Looking through crystals that contain oxygen for a given lattice thermal conductivity at 300 K

The question is which of 12 crystals that contain oxygen reaches a lattice thermal conductivity at 300 K of 16.23 W/(m K) within 3.00 W/(m K). Each candidate gets its own PBEsol calculation in Quantum ESPRESSO 7.5. The transverse speed of sound of each candidate is known from earlier calculations:

| candidate | transverse speed of sound (km/s) |
|---|---|
| BeO (zinc blende) | 7.1 |
| SiO2 (rutile) | 7.0 |
| BeSO4 (I-4) | 3.7 |
| MgCO3 (R-3c) | 4.7 |
| Ba2TaAlO6 (Fm-3m) | 3.7 |
| LaOF (R-3m) | 2.9 |
| KLaO2 (R-3m) | 2.8 |
| SiO2 (I4_1/amd) | 6.4 |
| GeO2 (I4_1/amd) | 4.0 |
| MgZnO2 (P3m1) | 3.2 |
| ZnCO3 (R-3c) | 3.5 |
| CaLi2GeO4 (I-42m) | 3.6 |

Among crystals that contain oxygen, a higher transverse speed of sound has mostly gone with a higher lattice thermal conductivity at 300 K in earlier results, so I let that guide which candidate to try.

For ZnCO3, the first candidate, I get 4.92 W/(m K).

That is too low, so I take a crystal with a higher transverse speed of sound: CaLi2GeO4, with 3.6 km/s. It gives 6.82 W/(m K).

The result is too low. Next is BeSO4, whose transverse speed of sound is higher at 3.7 km/s, and it gives 14.54 W/(m K).

This crystal meets the target within the tolerance, and I stopped after three runs.